The question is simple to state: what pressure gives VB2 (P6/mmm) a volume per atom of 7.209 Å³, to within 0.020 Å³? Calculations with LDA in VASP 6.6.1 provide the answer. I can only run the calculation at the following settings: 0, 5, 10 and 15 GPa.

I begin at 0 GPa, which gives 7.537 Å³. My result is too high at this point. Since pressure lowers the volume per atom, the next setting should be 5 GPa. It gives 7.420 Å³. From the last two runs, a straight line suggests about 14.0 GPa. I take 15 GPa, the nearest available setting, which gives 7.211 Å³. That is close enough to the target of 7.209 Å³, and I stop after three runs.